Target: a strain normal to the plane of −0.338 % ± 0.070 % for GaN (wurtzite). Runs with PBEsol in VASP vary the biaxial strain in the (0001) plane until the target is met. Runs are possible only at -1.5, -0.75, +0.75 and +1.5 %.

The first try uses −1.5 % and yields 0.720 %. With the value too high, the search turns to −0.75 %, because a crystal that is stretched in a plane usually gets thinner across it. The run gives 0.359 %.

By a straight line through the two latest runs, the target falls at about +0.70 %. The closest setting, +0.75 %, yields −0.357 %. With this result inside the tolerance, the search ends. It takes three runs in all.